**Tuning the effective electron mass of Li2CuW2O8 (P-1) through the strain along [100] under uniaxial stress**

The aim is to find the strain along [100] under uniaxial stress at which the effective electron mass of Li2CuW2O8 (P-1) reaches 1.315 mₑ, within 0.010 mₑ. Calculations with PBE in VASP are used to answer this. Only the settings -3, -1.5, 0, +1.5 and +3 % were available for the runs.

At 0 %, the first calculation gives a value of 1.189 mₑ. This is too low, and a single run does not show which direction to go, so a second run is made at -1.5 %. It gives 1.137 mₑ. According to a straight line through the previous two runs, the target lies at about +3.6 %. At +3 %, the setting closest to this, the calculation gives 1.310 mₑ. The result lies within the tolerance, and the search is complete after three runs.